There are 9 crystals of space group R3m to choose from. The aim is a band gap of 0.89 eV, within 0.10 eV. Candidates are calculated one after the other with PBEsol in VASP. The table below gives the formation energy for each candidate. These values come from earlier calculations.

| candidate | formation energy (eV/atom) |
|---|---|
| MgZnAlGa3O8 | -2.2765 |
| CoCu2Ag3Sn2 | 0.1796 |
| Ti2GeSnO8 | -2.2528 |
| Ti3NbCo8 | -0.3132 |
| Hf2Si3Ge4C | 0.1817 |
| Mg5Te4S | -0.9007 |
| AlCuS2 | -0.7341 |
| CdPbTe2 | -0.2174 |
| MgZn4O5 | -1.7241 |

Within crystals of space group R3m, crystals with a higher formation energy mostly show a smaller band gap. This comes from earlier results. It guides which candidate we try.

1. The search begins with Hf2Si3Ge4C, which gives 0.00 eV.
2. The value is too low. We therefore choose a crystal with a lower formation energy. That crystal is CdPbTe2, with -0.2174 eV/atom. It gives 0.84 eV.

This is within the tolerance of the target. This crystal is the one we were looking for.